At which biaxial strain in the (001) plane does the density of Zr3Ru2WSi3 (Amm2) reach 8.14 g/cm³, within 0.02 g/cm³? Calculations with PBE in ABINIT answer this. Runs can only be done at -1.5, 0, +1.5 and +3 %.

Starting at 0 %, the calculation gives 8.44 g/cm³. The current result is too high, and stretching a crystal usually lowers its density. The search therefore continues with +1.5 %, which gives 8.28 g/cm³. A linear estimate from the last two runs points to about +2.8 %. The closest setting on offer is +3 %. It gives 8.13 g/cm³. That meets the target within the tolerance, so the search finishes with three runs.